**Finding the thickness of a film with (11-20) faces at which Mg3HgSeS3 (P3m1) reaches a target band gap**

The band gap of Mg3HgSeS3 (P3m1) is to be brought to 2.30 eV, within 0.03 eV. The required thickness of a film with (11-20) faces is found by runs with WC, done in SIESTA. Before these calculations, the structures had been relaxed with PBE. The runs are limited to 4.1, 6.2, 8.3 and 10.3 Å.

The first run is made at 8.3 Å. It gives 2.23 eV. The value is too low. Which way to go cannot be told from one run. A second run at 4.1 Å gives 2.72 eV. The target is bracketed by 4.1 Å and 8.3 Å. A setting in between, 6.2 Å, is taken. It gives 2.31 eV. This lies within the tolerance of the target. The search is finished after three runs.